For Al3Ga5Se8 (P3m1), we searched for the biaxial strain in the (0001) plane at which the band gap equals 1.463 eV to within 0.020 eV, using r2SCAN+D3(BJ) as implemented in the unnamed code. Only the settings -2, -1, 0, +1 and +2 % are accessible in these calculations.

At 0 %, the first calculation yields 1.376 eV. Because the value is too low and one run gives no direction, we made a second run at +1 %. This yields 1.298 eV. Fitting a straight line to the last two points gives an estimate of about -1.1 %. The next run is at the nearest available setting, -1 %, and gives 1.456 eV. That result lies within the tolerance, so the search stops after three runs.